Share of Rb replaced by Cs as a control on the volume per atom of RbH (rock salt)

Calculations with PBEsol in VASP serve to locate the share of Rb replaced by Cs at which RbH (rock salt) reaches a volume per atom of 26.030 Å³, within 0.200 Å³. Only the settings 0, 25, 50, 75 and 100 % were available for the runs.

The search begins at 100 %, with a result of 30.688 Å³.

With the first setting already at the limit of the range and its result too high, every remaining candidate lies on one side. Next in line is 75 %, with a result of 29.738 Å³.

That step was in the right direction yet too small. Going further, to 50 %, gives 28.655 Å³.

The direction was right, the distance not. At 25 %, further on, the result is 27.435 Å³.

The last step went the right way but not far enough, so the next run is at 0 %, further on. It gives 26.023 Å³.

Here the target of 26.030 Å³ is met within the tolerance, after five runs in total.